You want to know which of 12 crystals that contain oxygen comes to a band gap of 4.22 eV, give or take 0.20 eV. I work through them one at a time with PBEsol+D3(BJ) in SIESTA 5.4.2. Before these calculations, PBEsol serves to relax the crystal structures. Each candidate's mean atomic mass, already known beforehand, is in the table below.

```
candidate,structure,mean atomic mass (u)
Si3SnO8,C2/m,28
In2Ge2O7,C2/m,44
SiO2,C222_1,20
Li4H4SeSO10,P1,15
SrCO3,Pnma,30
Si2N2O,Cmc2_1,20
In2Si2O7,C2/m,36
GaIn3O6,R3,51
In2Ag3BiO6,C2/m,72
AlGaO3,C2/m,29
NaAgO2,C2/m,41
InGaZnO4,R3m,45
```

Among crystals that contain oxygen, a higher mean atomic mass mostly goes with a smaller band gap, according to earlier results. That guides which candidate I try.

NaAgO2 goes first, at 0.56 eV. That is too low, so I take a crystal with a lower mean atomic mass next: Li4H4SeSO10, whose mean atomic mass is 15 u. It gives 4.25 eV. It falls within the tolerance, so this crystal is the one, found after two runs.